For GeSn3C2 (P3m1), the aim is to find the pressure at which the lattice parameter a becomes 3.4595 Å, within 0.0080 Å. This was done with PBEsol, using GPAW 26.7.0. Keep in mind that we can run it at 0, 4, 8 and 12 GPa, and at no other setting.

I started at 0 GPa, which gave 3.5335 Å. The value so far is too high. Since pressure usually shortens the lattice parameters, the next setting belongs on the side that corrects this, so I tried 8 GPa, which gives 3.4202 Å.

The linear estimate from the two latest runs is about 5.2 GPa. At 4 GPa, the nearest setting available, the result was 3.4635 Å. That meets the target within the tolerance, so there was no need to go further. In all, the search used three runs.